**Finding a given surface energy among films that contain potassium**

Goal: a surface energy of 0.20 J/m², within 0.02 J/m², among 11 films that contain potassium. Method PBEsol, program GPAW, one crystal per run.

From earlier calculations, mean nearest-neighbour distance is already available for each candidate:

```
candidate	crystal structure	film	mean nearest-neighbour distance (Å)
KGa2In2(100)	I4/mmm	9.2 Å	2.85
KZnBi(100)	P4/nmm	11.8 Å	2.99
K2HgAs(10-10)	P6_3/mmc	9.0 Å	3.09
KVSe2(001)	C2/c	10.4 Å	2.54
KCl(110)	CsCl type	7.9 Å	3.20
KTiPBr(11-20)	R3m	3.8 Å	2.62
KTlCl2(10-10)	P-3m1	11.2 Å	3.02
KLaTiO4(100)	P4/nmm	9.5 Å	2.10
KFeCl3(001)	Pnma	21.3 Å	2.54
K4HgP2(11-20)	R-3m	11.2 Å	2.83
KZnP(11-20)	P6_3/mmc	6.1 Å	2.55
```

Guide for the search: in earlier results for films that contain potassium, surface energy mostly falls as mean nearest-neighbour distance rises, a larger mean nearest-neighbour distance going with a lower surface energy.

Began with KGa2In2(100), which gives 0.55 J/m².

Above target. The next candidate, KCl(110), has a larger mean nearest-neighbour distance of 3.20 Å and returns 0.21 J/m².

This is the crystal sought. Search closed.